For HfTa4W2C7 (R3m), find the biaxial strain in the (0001) plane at which the volume per atom comes to 10.996 Å³ within 0.020 Å³. Each run is a calculation with PET-OMat-S in UPET. Results can be obtained for -1.5, -0.75, 0, +0.75 and +1.5 %, and for no other settings.

At 0 %, the first run gives 11.169 Å³.

Here the value is too high. It is known that stretching a crystal usually gives it more volume, so -1.5 % is chosen next. The run gives 10.984 Å³.

That result is close enough to the target of 10.996 Å³, and the search stops after two runs.

By interpolation, the setting for exactly 10.996 Å³ is about -1.403 %.